## Selection from crystals of space group Cm by minimum direct gap

Candidates: 14 crystals of space group Cm. Target: a minimum direct gap of 0.474 eV, within 0.100 eV. Method TPSS, code VASP, one candidate per run. All calculations start from structures previously relaxed with PBE.

For all candidates, the mean atomic mass is known beforehand:

```
candidate,mean atomic mass (u)
Zn2Cd3TeSe4,91.1
LuAlGa2O6,43.7
Al3InO6,29.2
Si5SnC6,27.6
ZrTa2CdO8,57.8
ScAl3O6,22.2
AlIn4SbP4,73.2
AlIn5P6,65.6
Ge2Sn2Te3Se,105.6
Y2Al3GaN6,34.4
AlIn4AsP4,68.5
Ge2TeS,76.2
AlGa2InAs4,72.6
SiGe,50.4
```

Earlier results for crystals of space group Cm show that those with a higher mean atomic mass mostly have a smaller minimum direct gap. This guides the choice. The first candidate is AlIn4SbP4, with a calculated minimum direct gap of 0.165 eV. This is too low, so the next candidate has a lower mean atomic mass: AlIn4AsP4, with 68.5 u. It gives 0.722 eV. This is too high, so the next candidate has a higher mean atomic mass: AlGa2InAs4, with 72.6 u. It gives 0.385 eV. This is the crystal that was looked for, after three runs.